A search over the thickness of a film with (10-11) faces for a given minimum direct gap of Y2TeO6 (R-3)

For Y2TeO6 (R-3), the question was which thickness of a film with (10-11) faces would bring the minimum direct gap to 2.925 eV, within 0.004 eV. Runs with PBEsol in GPAW were made to settle it. Runs could be carried out only at 4.9, 9.8, 14.7 and 19.5 Å, so the search was restricted to these settings.

A first run was made at 4.9 Å. It gave 3.047 eV.

With the first run at the end of the available range and its result too high, every remaining candidate lay on one side. We took 9.8 Å next and obtained 2.943 eV.

The result had moved towards the target without reaching it, so 14.7 Å was tried next, with 2.934 eV as the result.

Moving the right way but not far enough, we took a further step to 19.5 Å. It gave 2.923 eV.

This fell within the tolerance, so the search was complete after four runs.